# Determination of the biaxial strain in its plane at which ZnCl2 (single layer) attains a specified minimum direct gap

The aim is a minimum direct gap of 4.775 eV (tolerance 0.007 eV) for ZnCl2 (single layer), to be reached by adjusting the biaxial strain in its plane. All runs are carried out with CP2K 2026.2 at the LDA level. Calculations are available only at the settings -0.75, 0, +0.75 and +1.5 %.

A first calculation is made at 0 %, with the result 4.736 eV.
As the result is too low and a single run does not indicate the direction, a second calculation is performed at +1.5 %, yielding 4.645 eV.
The last two runs, joined by a straight line, put the target at roughly -0.64 %. The run is made at -0.75 %, the nearest available setting, and gives 4.776 eV.
The tolerance is met, and no further runs are needed. In all, three runs were made.